### Search among crystals that contain nitrogen for a target effective hole mass

Among 8 crystals that contain nitrogen, we look for one with an effective hole mass of 0.75 mₑ within 0.01 mₑ. The effective hole mass is calculated for one candidate at a time with PBEsol+D3 in GPAW 26.7.0. Structure relaxation had been done separately with PBEsol.

Previous calculations give the minimum direct gap of all candidates. They are shown in the following table.

```
candidate,structure,minimum direct gap (eV)
Al7InN8,Cm,2.60
Al7GaN8,Cm,3.80
CaSi6N8,Imm2,3.49
Al2GaInN4,P3m1,1.23
MgGeN2,R-3m,2.84
Ga3AlN4,Pm,2.48
SiGe5N8,R-3m,2.13
Ba2ZnN2,I4/mmm,0.42
```

For crystals that contain nitrogen, earlier results link the minimum direct gap to the effective hole mass. Those with a larger minimum direct gap mostly have a larger effective hole mass. The search makes use of this trend. The search starts with CaSi6N8, which gives 1.48 mₑ. This result is too high, so the next candidate should have a smaller minimum direct gap. It is Ba2ZnN2, with a minimum direct gap of 0.42 eV, and gives 0.62 mₑ. A straight line through the last two results puts the target at a minimum direct gap of about 0.88 eV. Of the remaining candidates, Al2GaInN4 comes nearest, with 1.23 eV. It gives 0.65 mₑ. The value lies below the target. The next choice is SiGe5N8, with a larger minimum direct gap of 2.13 eV. It gives 0.74 mₑ. This value is within the tolerance. The search ends with this crystal, after four runs.